Finding a crystal with a chosen band gap among crystals that contain gallium

Which of 11 crystals that contain gallium has a band gap of 2.0 eV, within 0.1 eV? To find out, I calculated the band gap for one candidate at a time. I used HSE06@PBE in GPAW. These calculations start from structures that had already been relaxed with r2SCAN+D3(BJ). For all candidates, the mean atomic mass is already available. The following table lists it.

| candidate | mean atomic mass (u) |
|---|---|
| GaB2N3 (R32) | 22.2 |
| Ga5InSe6 (Cm) | 78.1 |
| Ga4Tl4Se7S (P3m1) | 105.1 |
| GaTlS2 (P-6m2) | 84.6 |
| Ga2SeS (C2/m) | 62.6 |
| GaB4As2N3 (Cm) | 30.5 |
| GaIn3Se2S2 (Pm) | 79.5 |
| GaInS2 (R3m) | 62.2 |
| Ga4In4Se7S (Pm) | 82.7 |
| Ga2In4TeSe5 (Cm) | 93.4 |
| Ga3InSe4 (Cm) | 80.0 |

We use a trend to guide the search. For crystals that contain gallium, earlier results link a higher mean atomic mass to a smaller band gap in most cases.

1. The first crystal to be calculated is Ga4Tl4Se7S. It gives 0.3 eV.
2. This result is too low. So the next candidate should have a lower mean atomic mass. I chose GaB2N3, with a mean atomic mass of 22.2 u. It gives 2.0 eV.

The target of 2.0 eV is met within the tolerance. The search over crystals took two runs.